# Target band gap for Al2SbAs (P3m1): search over biaxial strain in the (0001) plane

For Al2SbAs (P3m1), we look for the biaxial strain in the (0001) plane at which the band gap equals 0.30 eV to within 0.01 eV. Each run uses PBEsol in VASP. Only the settings -3, -2, -1 and 0 % can be computed, and the search is restricted to them.

Starting from 0 %, the calculation returns 0.28 eV. Run one was made at the edge of the available settings. Its value was too low, which leaves settings on one side only. Setting −1 % comes next and gives 0.33 eV. Between the neighbouring settings −1 % and 0 %, the result passes 0.30 eV, but neither setting lands within the tolerance. The best available is 0 %, which gives 0.28 eV. Interpolating linearly between the two results gives an estimate of about −0.4 %.